Goal of this search: a density of 9.42 g/cm³ for FeNi (P4/mmm), with a tolerance of 0.03 g/cm³. The setting varied is pressure. Calculations use PBEsol in the unnamed plane-wave code. We may pick from 0, 5, 10 and 15 GPa. No other setting can be run.

The first run, at 10 GPa, gives 9.23 g/cm³.

We know that pressure raises the density. The current value is too low. This points to 15 GPa as the next setting. The result is 9.40 g/cm³. It meets the tolerance. In total the search took two runs.